### Selection of a crystal by effective hole mass from crystals of three elements

The aim is to find, among 11 crystals of three elements, one with an effective hole mass of 0.89 mₑ, within 0.05 mₑ. Candidates are calculated one after the other with rSCAN in VASP. Previous calculations provide the following band gap for the candidates.

\begin{tabular}{lr}
\hline
candidate & band gap (eV) \\
\hline
Tl3AsO3 (R3m) & 1.5 \\
CaPbP2 (I-42d) & 1.1 \\
K2PtCl6 (P4/mnc) & 2.0 \\
LaAlO3 (P3m1) & 2.8 \\
La2SO2 (P-3m1) & 3.4 \\
Al4SbAs3 (P-43m) & 1.1 \\
Sc2SeO2 (I4/mmm) & 1.5 \\
Tl3AsSe3 (R3m) & 1.0 \\
GaAlSb2 (P-4m2) & 0.7 \\
Tl3AsS3 (R3m) & 1.3 \\
ScAlN2 (R-3m) & 1.1 \\
\hline
\end{tabular}

Earlier results for crystals of three elements show that those with a larger band gap mostly have a larger effective hole mass. This guides the choice of candidates.

1. The calculation for Tl3AsO3 comes first and yields 1.03 mₑ.
2. The value is too high. The candidate Tl3AsS3 has a smaller band gap, 1.3 eV, and its result is 0.90 mₑ.

This crystal is the one sought, and the search stops after two runs.